# Density of states near the Fermi level among crystals of space group Cm that contain phosphorus

Goal: among 10 crystals of space group Cm that contain phosphorus, find one with a density of states near the Fermi level of 0.319 states/eV per atom, within 0.010 states/eV per atom. Density of states near the Fermi level is calculated one candidate at a time with PBEsol in VASP 6.6.1.

Candidates with their known mean atomic mass:

```
candidate    mean atomic mass (u)
Bi2Sb2P3Cl3                    86
Ga3SbPN                        63
NbWAsP3                        74
Bi2Sb2P3Br3                    99
Ta2Mo2AsP3                     90
AlBPN                          21
TaNb3As2P2                     84
Ga3SbAs2P2                     68
Bi2Sb2P3I3                    114
TaWMoP3                        92
```

Among crystals of space group Cm that contain phosphorus, earlier results link a higher mean atomic mass to a higher density of states near the Fermi level in most cases. The search uses this to pick the next candidate. Starting point Bi2Sb2P3Cl3, result 0.285 states/eV per atom. This lies below the target. A crystal with a higher mean atomic mass is tried next: TaWMoP3, at 92 u. The result is 0.484 states/eV per atom. Result too high. Next candidate Ta2Mo2AsP3, mean atomic mass 90 u, lower than before. Result 0.317 states/eV per atom. Result for Ta2Mo2AsP3, 0.317 states/eV per atom, satisfies the target of 0.319 states/eV per atom after three runs.